# Finding a crystal with a set mean nearest-neighbour distance among crystals that contain copper

We searched 12 crystals that contain copper for one with a mean nearest-neighbour distance of 2.428 Å (within 0.020 Å). Candidates were calculated one after another with LDA in the unnamed plane-wave code. We used the known mean atomic mass of the candidates, listed here.

| candidate | structure | mean atomic mass (u) |
|---|---|---|
| GaCuO2 | P6_3/mmc | 41.32 |
| Mg14FeCuO16 | P4/mmm | 22.36 |
| Al2Ni5Cu | I4/mmm | 51.37 |
| Ba2Cu3Cl2O4 | I4/mmm | 54.56 |
| Cu6Sn5 | C2/c | 88.62 |
| In2NiCu7Ag2 | Pmm2 | 79.07 |
| CuSnO2 | P4mm | 53.56 |
| Ti2VCu3 | P3m1 | 56.22 |
| FeCu3S4 | P-43m | 46.84 |
| Al6CuIrMo | I4mm | 57.07 |
| Fe7CuC2 | P4/mmm | 47.85 |
| Al2NiCu | Cmmm | 44.05 |

Among crystals that contain copper, a higher mean atomic mass had mostly gone with a larger mean nearest-neighbour distance in earlier results, and we chose candidates accordingly.

For GaCuO2, the first candidate, the result was 1.855 Å. Too low. The next candidate, In2NiCu7Ag2, had a higher mean atomic mass of 79.07 u and came out at 2.570 Å. The value was above the target. We moved to a lower mean atomic mass and took Al6CuIrMo (57.07 u), which gave 2.495 Å. Joining the last two results by a straight line gave a mean atomic mass of about 37.42 u. We took Al2NiCu, the nearest remaining candidate at 44.05 u, and got 2.432 Å. This was the crystal we were looking for, so the search ended after four runs.